Which pressure brings the mean nearest-neighbour distance of Al5GaAs6 (Pmm2) to 2.443 Å, give or take 0.002 Å? Runs with PBEsol in VASP 6.6.1 settle it. The available runs cover 0, 0.5, 1 and 2 GPa and nothing in between.

We start at 0 GPa and obtain 2.458 Å. So far the result is too high, and pressure usually brings the atoms closer together. That points the search toward 1 GPa, where the value becomes 2.447 Å. The direction was right, but the step was too short. A run at 2 GPa, further along, yields 2.437 Å. No setting reaches the target of 2.443 Å. It lies between the results for the neighbouring settings 1 GPa and 2 GPa, but neither is within the tolerance. The closer of the two is 1 GPa, with 2.447 Å, and a straight line between the two results meets the target at about 1.40 GPa.